**Finding the biaxial strain in the (0001) plane that gives Al2Ge2Te5 (P-3m1) the wanted strain normal to the plane**

Task: find the biaxial strain in the (0001) plane at which the strain normal to the plane of Al2Ge2Te5 (P-3m1) reaches −2.12 %, within 0.20 %. Each trial is an LDA calculation in CP2K. Runs can only be set up at the following settings: -2.4, -1.2, +1.2 and +2.4 %.

The search begins at −1.2 %, which gives 1.02 %.

So far the result is too high, and it is known that a crystal that is stretched in a plane usually gets thinner across it. The search therefore continues with +2.4 % and obtains −2.19 %.

Since this is within the tolerance, no further runs are needed. In total the search took two runs.